Finding the pressure that gives HfAlPd2 (Heusler) a chosen elastic constant C11

The question now is at which pressure the elastic constant C11 of HfAlPd2 (Heusler) reaches 265 GPa, to within 4 GPa. I answer it with PET-OMAD-S calculations in UPET 0.3.1. Keep in mind that the only settings I am able to compute are 0, 4, 8 and 16 GPa.

The first run, at 0 GPa, gives 186 GPa. Since the first run sat at the edge of the range and fell short, I can only move in one direction. I take 8 GPa and obtain 224 GPa. The linear estimate from the last two runs is about 16.6 GPa. The nearest setting I can use is 16 GPa, and there I obtain 262 GPa. This is near enough to 265 GPa, and the search is finished.